### Screening crystals that contain tin by maximum zone-centre phonon frequency without LO shift

Which of 15 crystals that contain tin has a maximum zone-centre phonon frequency without LO shift of 126.5 cm⁻¹, within 30.0 cm⁻¹? We calculate the maximum zone-centre phonon frequency without LO shift for one candidate at a time, using PBEsol in CP2K 2026.2.

The mean atomic mass of every candidate is known beforehand and is shown below.

```
candidate              mean atomic mass (u)
Si3Ge4Sn (I-42m)                       61.7
Li2HgSn (F-43m)                        83.3
PdSn2 (fluorite)                      114.6
WSn3Pb3O12 (R3)                        71.2
HfSn3O8 (R-3)                          55.2
Si3SnC4 (P-43m)                        31.4
GeSnSe4 (Imma)                         84.5
HfPt2Sn (Heusler)                     171.8
BaSnPCl (R3m)                          80.6
Co2AuSn (P4/mmm)                      108.4
SnSiO4 (F-43m)                         35.1
LiPd2Sn (Heusler)                      84.6
Ge3SnS4 (Pmmm)                         58.1
ZrNiSn (half-Heusler)                  89.5
AuSn (NiAs type)                      157.8
```

A trend from earlier results guides the choice. Among crystals that contain tin, those whose mean atomic mass is higher mostly have a maximum zone-centre phonon frequency without LO shift that is lower.

We start the search with BaSnPCl and obtain 249.5 cm⁻¹. Too high. To bring the value down, we move to a higher mean atomic mass. The next candidate is ZrNiSn with 89.5 u, and it gives 228.5 cm⁻¹. The value is above the target. We therefore choose Co2AuSn, which has a higher mean atomic mass of 108.4 u, and obtain 233.2 cm⁻¹. With Co2AuSn we moved away from the target, not toward it. The mean atomic mass is a guide, not a rule, so the search continues. We are above the target, so the next crystal should have a higher mean atomic mass. PdSn2 fits, with 114.6 u, and gives 135.3 cm⁻¹. The result lies within the tolerance, so we have found the crystal we wanted after four runs.